# A crystal among crystals that contain lanthanum with the target band gap

Here is how I searched 13 crystals that contain lanthanum for a band gap of 5.3 eV, to within 0.2 eV. Each candidate was calculated separately with HISS in the unnamed plane-wave code.

For each candidate, the volume per atom is known from calculations done before:

```
candidate,volume per atom (Å³)
LaYO3 (C2/m),14.920
La3YO6 (Cm),15.575
LaAgO2 (P6_3/mmc),19.352
LaY3O6 (Cm),14.140
La2NiO4 (I4/mmm),13.319
LaSnO (P4/nmm),23.218
La4SnPb3O4 (I4mm),23.868
La4Sn3PbO4 (I4mm),23.474
La3Sb2S (P-3m1),31.549
La2O3 (P-3m1),16.282
LaSbO3 (R3m),20.717
La2TaN3O (Immm),14.632
LiLaO2 (P6_3/mmc),17.680
```

Earlier results for crystals that contain lanthanum show that those with a larger volume per atom mostly have a smaller band gap, so I used that to guide my choice.

For LaY3O6, my first calculation, I got 6.3 eV. Too high. Next I took La2O3, whose volume per atom is larger (16.282 Å³), and got 5.9 eV. Following a straight line through the last two results, the target lies at a volume per atom of about 19.495 Å³. The nearest crystal left is LaAgO2 (19.352 Å³), and its result was 4.7 eV. The last two points, on a straight line, suggest a volume per atom of about 17.817 Å³. Among those left, LiLaO2 is nearest with 17.680 Å³. It came out at 5.2 eV. That makes this the crystal I was after, matching 5.3 eV closely enough.